Which pressure gives SiC (zinc blende) a volume per atom of 10.068 Å³, within 0.020 Å³? Runs with PW91 in VASP are used to find it. Runs are available only at 0, 2.5, 5, 7.5 and 10 GPa.

At 0 GPa, the first run gives 10.499 Å³. So far the result is too high. Because pressure lowers the volume per atom, the search moved to 2.5 GPa. That run gave 10.379 Å³. A straight line through the last two runs reaches the target at about 9.0 GPa. The nearest available setting is 10 GPa. It gives 10.055 Å³. No further runs are needed. The tolerance is met.